I am looking for a crystal among 13 point defects in crystals that contain arsenic whose change in volume per atom is −1.692 %, give or take 0.100 %. Each candidate is calculated separately with PBEsol in the unnamed plane-wave code.

The table below lists the distance to the site's neighbours of each candidate from earlier calculations.

<table>
<tr><th>candidate</th><th>crystal structure</th><th>defect</th><th>mean distance to neighbours (Å)</th></tr>
<tr><td>In2SbAs</td><td>R3m</td><td>Sn-doped, cell of 28 atoms</td><td>2.753</td></tr>
<tr><td>KHgAs</td><td>P6_3/mmc</td><td>5.56% Sn</td><td>2.698</td></tr>
<tr><td>TiAs</td><td>NiAs type</td><td>Fe-doped, −0.8% biaxial strain in the (0001) plane, cell of 36 atoms</td><td>2.489</td></tr>
<tr><td>AlGa5SbAs5</td><td>P3m1</td><td>20% Ge</td><td>2.474</td></tr>
<tr><td>AlIn5AsP5</td><td>P3m1</td><td>Cd-doped, cell of 48 atoms</td><td>2.559</td></tr>
<tr><td>Th4AsP3</td><td>Im-3m</td><td>Si-doped, cell of 32 atoms</td><td>3.036</td></tr>
<tr><td>In4AsP3</td><td>Cm</td><td>Sn-doped, cell of 32 atoms</td><td>2.601</td></tr>
<tr><td>Ga7InAs8</td><td>Cm</td><td>Si-doped, cell of 32 atoms</td><td>2.417</td></tr>
<tr><td>Al3In3SbAs3P2</td><td>P31m</td><td>Zn-doped, cell of 36 atoms</td><td>2.468</td></tr>
<tr><td>In3AsP2</td><td>P3m1</td><td>Sb-doped, cell of 24 atoms</td><td>2.749</td></tr>
<tr><td>MgSnAsP</td><td>I2_12_12_1</td><td>In-doped, cell of 40 atoms</td><td>2.612</td></tr>
<tr><td>In3Sb2As</td><td>Imm2</td><td>Si-doped, +2.25% biaxial strain in the (001) plane, cell of 30 atoms</td><td>2.610</td></tr>
<tr><td>Zn2GeSnAs4</td><td>I-4</td><td>Si-doped, cell of 40 atoms</td><td>2.385</td></tr>
</table>

My choice follows a trend from earlier results for point defects in crystals that contain arsenic: a larger distance to the site's neighbours mostly means a larger change in volume per atom. For Sn-doped In2SbAs, the first candidate, I get −0.137 %. Above the target, so next comes Fe-doped TiAs, whose distance to the site's neighbours is smaller at 2.489 Å. It gives −0.685 %. That is too high, so the next candidate should have a smaller distance to the site's neighbours. I chose Si-doped Zn2GeSnAs4, whose distance to the site's neighbours is 2.385 Å. It gives −1.730 %. That matches the target of −1.692 %, and the search ends after three runs.